To find out at which biaxial strain in the (001) plane the density of states near the Fermi level of Ir (fcc) equals 1.00 states/eV per atom to within 0.01 states/eV per atom, a series of optB88-vdW calculations was run in SIESTA 5.4.2. Only the settings -3, -1.5, 0, +1.5 and +3 % were available for the runs.

I started with a run at −1.5 %, which gives 0.95 states/eV per atom.

Because the value is too low and the direction is not yet known, the next run was made at −3 %, and it gives 0.94 states/eV per atom.

The last step went in the wrong direction, so the next run was made on the other side at +1.5 %, which gives 1.00 states/eV per atom.

Since this result lies within the tolerance, the search was complete after three runs.